Using VASP with PBEsol, we vary the share of In replaced by Al for In (I4/mmm) until its lattice parameter a comes to 3.36 Å, within 0.03 Å. Runs are possible only at 0, 25, 50, 75 and 100 %, so the answer is limited to these settings.

The first run, at 100 %, gives 2.83 Å. Run one was made at the edge of the available settings. Its value was too low, which leaves settings on one side only. Setting 50 % comes next and gives 3.02 Å. The last step went the right way but not far enough, so we continue to 0 %. It gives 3.45 Å. Since the target falls between the values at 0 % and 50 %, the next run is at 25 %. The result is 3.36 Å. This is within the tolerance, so the search stops here.